Problem: which of 9 crystals of space group P-43m has a longitudinal speed of sound of 4.757 km/s, within 0.100 km/s? The longitudinal speed of sound is calculated with PBEsol in VASP, one candidate at a time. The table gives the volume per atom of the candidates, taken from earlier calculations.

```
candidate,volume per atom (Å³)
Rb4SnS4,33.03
Li4Zn4PN3,10.96
Nb4Co4Si3Ge,14.55
Nb4Co4SnPb3,17.60
Si3SnC4,11.61
B4Sb3P,16.12
MgMn3Te4,31.33
In4SbAs3,29.82
Ti4NiPt3Ge4,16.62
```

Earlier results for crystals of space group P-43m show that those with a larger volume per atom mostly have a lower longitudinal speed of sound. This guides the choice of the next candidate.

First candidate: In4SbAs3, with 3.866 km/s. To raise the result, Ti4NiPt3Ge4 is taken next, with a smaller volume per atom of 16.62 Å³. It gives 5.256 km/s. Since the value exceeds the target, we move to a larger volume per atom and take Nb4Co4SnPb3, whose volume per atom is 17.60 Å³. The result is 4.936 km/s. After three runs, the search stops here. The rule and the results so far place the volume per atom of the wanted crystal between 17.60 Å³ and 29.82 Å³. No untried candidate has a volume per atom in that range. The closest value came from Nb4Co4SnPb3, with 4.936 km/s.